The aim was to find the biaxial strain in the (001) plane at which the mean nearest-neighbour distance of Hf2GeSnO8 (Cmmm) reached 1.989 Å within 0.001 Å. This was determined from PBEsol calculations in GPAW. The grid of settings comprised -0.5, 0, +0.5 and +1 % only.

A first calculation was made at +0.5 % and gave 1.985 Å. The run so far had given a value that was too low. The next setting, +1 %, was taken on the side indicated because stretching a crystal usually moves its atoms apart. It yielded 1.989 Å. This was within the tolerance, and the search ended.